Target: basal-plane lattice thermal conductivity at 300 K of ZnS (wurtzite) equal to 43.37 W/(m K) ± 0.30 W/(m K), varying the biaxial strain in the (0001) plane. Method: PBEsol, run in GPAW 26.7.0. The set of permitted settings is restricted to -0.8, 0, +0.8 and +1.6 %.

The search begins at 0 %, where the value obtained is 41.88 W/(m K). This is too low. A single run does not show the direction of change, so a second run is made at +0.8 %, giving 39.71 W/(m K).

A straight line through the two most recent runs puts the target at roughly −0.55 %. The next run uses −0.8 %, the closest possible setting, and yields 43.22 W/(m K). The result lies within the tolerance, so the search ends here.